Target: a refractive index of 3.0, within 0.1, from a pool of 9 crystals of space group R3. Each run covers one candidate, using r2SCAN+D3(BJ) in the unnamed code. The table below lists the band gap for each candidate, as known from earlier calculations.

| candidate | band gap (eV) |
|---|---|
| TiZn2SnO6 | 3.2 |
| Sc3GaIn2N6 | 2.0 |
| Sc3Ga2InN6 | 2.3 |
| YAl3O6 | 5.9 |
| MgTiZnSnO6 | 3.3 |
| AlGa4InP6 | 1.7 |
| CaMgSn2O6 | 3.5 |
| Sc2GaInO6 | 4.0 |
| Mg2TiSnO6 | 3.8 |

The choice is guided by earlier results for crystals of space group R3: where the band gap is larger, the refractive index is mostly lower.

1. First up is Mg2TiSnO6: 2.0.
2. Since the result falls short, the next pick has a smaller band gap: AlGa4InP6 at 1.7 eV, yielding 3.0.

That matches the target of 3.0, and the search among crystals stops here.